Crystals of space group R3 that contain oxygen with a prescribed band gap

Calculations with mBJ in VASP, done one candidate at a time, are used to find which of 9 crystals of space group R3 that contain oxygen has a band gap of 5.6 eV within 0.1 eV. The geometries used here come from an earlier relaxation with PBE.

Below, the candidates appear with their mean atomic mass, which is known in advance.

```
candidate,mean atomic mass (u)
ZrHfCd2O6,59.05
NaTa2Ag3Sb2O12,57.20
Zn2SiSnO6,37.35
LiTa2HO6,46.58
AlBi3O6,74.99
LiNb2AgO6,39.66
MgZr2ZnO6,36.81
Sc3AlO6,25.78
ScIn3O6,48.54
```

In earlier results for crystals of space group R3 that contain oxygen, crystals whose mean atomic mass is higher mostly had a smaller band gap. The search follows this rule within the family.

1. ScIn3O6 comes first. Its band gap is 3.8 eV.
2. Since the result falls short of the target, Sc3AlO6 follows, its mean atomic mass being lower at 25.78 u. The result is 5.5 eV.

Here the crystal that was looked for is found, and no further candidates are needed.